Using evGW0@r2SCAN in VASP 6.6.1, I calculate the band gap of one candidate at a time, looking among 14 crystals of four elements for a value of 4.482 eV within 0.200 eV. The geometries come from an earlier relaxation with PBEsol. The mean atomic mass is already known for each candidate, as listed below.

\begin{tabular}{lr}
\hline
candidate & mean atomic mass (u) \\
\hline
Ca2Zr2S3O3 (Fmm2) & 40.68 \\
Ca2Hf2S3O3 (Fmm2) & 58.13 \\
K3NaH4S4 (P1) & 22.71 \\
Li4Mg4BiAs3 (P-43m) & 46.56 \\
MgZnCd2Te4 (Cm) & 103.11 \\
Cs2AgSbCl6 (Fm-3m) & 70.81 \\
ZnAlGaO4 (Imma) & 32.30 \\
Ca3ZrTi2O9 (P-3m1) & 30.08 \\
Li4Mg4Bi3As (P-43m) & 68.90 \\
AlGaTl2Se4 (I-42m) & 102.67 \\
Cd4Te2SeS (Cm) & 101.98 \\
Sr3ZrTi2O9 (P-3m1) & 39.59 \\
MgAlGaO4 (Imma) & 26.43 \\
YAl2InN4 (P3m1) & 39.21 \\
\hline
\end{tabular}

I rely on a trend from earlier results for crystals of four elements: those whose mean atomic mass is higher mostly have a band gap that is smaller.

The first candidate is Ca2Hf2S3O3, and its band gap comes out as 3.348 eV. Below the target, so the next candidate should have a lower mean atomic mass. Ca2Zr2S3O3, at 40.68 u, gives 2.977 eV. Contrary to the rule of thumb, the result for Ca2Zr2S3O3 drifted away from the target. The mean atomic mass is not the only factor. Since the value falls short, I move to a lower mean atomic mass and choose K3NaH4S4 (22.71 u). The result is 6.050 eV. Fitting a straight line to the last two results gives a mean atomic mass of about 31.88 u. The nearest candidate left is ZnAlGaO4, at 32.30 u, which gives 5.894 eV. Above the target, so the next candidate should have a higher mean atomic mass. Sr3ZrTi2O9, at 39.59 u, gives 4.296 eV. That puts it within the tolerance of the target, so this is the crystal sought, found after five runs.